## On the dependence of the strain normal to the plane of Al2AsP (R3m) on biaxial strain in the (0001) plane

For Al2AsP (R3m), we seek the biaxial strain in the (0001) plane that brings the strain normal to the plane to 0.562 %, allowing a deviation of 0.060 %. The values come from tblite calculations with GFN1-xTB. Calculations are available at -1, -0.5, +0.5 and +1 % and at no other settings.

We begin at +0.5 %, where the calculation yields -0.299 %.

The value so far is too low. Since a crystal that is stretched in a plane usually gets thinner across it, the next setting is -0.5 %, which gives 0.295 %.

A linear estimate from the last two results puts the target near -0.95 %. The closest setting that can be used is -1 %, where the result is 0.588 %.

The target of 0.562 % is thereby met within the tolerance, after three runs in all.